Sought is the biaxial strain in the (110) plane that brings the mean nearest-neighbour distance of ZnSnP2 (I-42d) to 2.4341 Å, to within 0.0010 Å, as calculated with HSE06 in VASP. The setting must be one of 0, +1, +2 and +3 %, as no other runs are possible.

Run one is made at 0 % and gives 2.4266 Å. Known from physics: stretching a crystal usually moves its atoms apart. With the current value too low, the search moves to +1 % and obtains 2.4336 Å. The search therefore ends here, after two runs, with a result close enough to 2.4341 Å.